Using VASP with r2SCAN, we search for the pressure that gives Na3Sb (P6_3/mmc) a minimum direct gap of 1.41 eV, accepting any result within 0.04 eV of this value. The setup permits computations at 0, 2, 4, 6 and 8 GPa, and no further settings are included in the series.

A first calculation at 0 GPa gives a value of 1.00 eV. With the first run placed at the outermost setting and its result below the target, every remaining candidate lies on one side. The next step is 4 GPa, and it gives 1.42 eV. The result therefore agrees with the target of 1.41 eV within the tolerance, and no further runs are needed.